**The pressure at which ZnCdTe2 (P3m1) reaches a given minimum direct gap**

This part of the data set asks at which pressure the minimum direct gap of ZnCdTe2 (P3m1) reaches 1.926 eV, within 0.020 eV. The answer comes from calculations with HSE06@PBE in GPAW. The geometries were not relaxed with the method used for the values here, but with PBEsol. The data set contains runs for 0, 1.5, 3 and 6 GPa, and for no other settings.

At 0 GPa, the first calculation gives 1.566 eV. The first run used a setting at one end of the available range, and its value came out too low. Only settings on one side of it remain, so the next run uses 1.5 GPa. It gives 1.674 eV. A straight line through the last two runs reaches the target at about 5.0 GPa. The nearest available setting is 6 GPa, which gives 1.929 eV. This is within the tolerance, and the search ends after three runs.